Objective: a density of states near the Fermi level of 0.44 states/eV per atom ± 0.01 states/eV per atom among 9 crystals of space group I4/mmm that contain arsenic. Method: r2SCAN in GPAW, one candidate per run. All structures were first relaxed with PBE and then used as input. For guidance, the mean atomic mass of each candidate is known and tabulated here.

```
candidate  mean atomic mass (u)
LaRu2As2                     98
BaCr2As2                     78
BaCu2As2                     83
BaRu2As2                     98
BaFe2As2                     80
BaPd2As2                    100
BaMo2As2                     96
LaPd2As2                    100
CaPd2As2                     81
```

Among crystals of space group I4/mmm that contain arsenic, a higher mean atomic mass has mostly gone with a lower density of states near the Fermi level in earlier results, and the search uses this to choose the next candidate.

1. Run 1: BaCr2As2, 0.63 states/eV per atom.
2. The result is too high. BaMo2As2, with a higher mean atomic mass (96 u), follows and gives 0.54 states/eV per atom.
3. The value exceeds the target. Next is BaPd2As2, which has a higher mean atomic mass (100 u). Result: 0.44 states/eV per atom.

The search ends here with this crystal. Total: three runs.